The biaxial strain in the (001) plane at which TaVP2 (C2) has a volume per atom of 14.29 Å³ (tolerance 0.02 Å³) is determined from a series of PBEsol calculations with GPAW 26.7.0. Calculations are available only at -1, -0.5, 0, +0.5 and +1 %.

The search begins at 0 % with a result of 14.37 Å³.

It is known that stretching a crystal usually gives it more volume. As the value so far is too high, the search continued with −0.5 %. The result was 14.25 Å³.

No available setting reaches 14.29 Å³ within the tolerance. The two results that enclose it come from the neighbouring settings −0.5 % and 0 %. −0.5 % is the closer one, with 14.25 Å³. Linear interpolation places the target at about −0.33 %.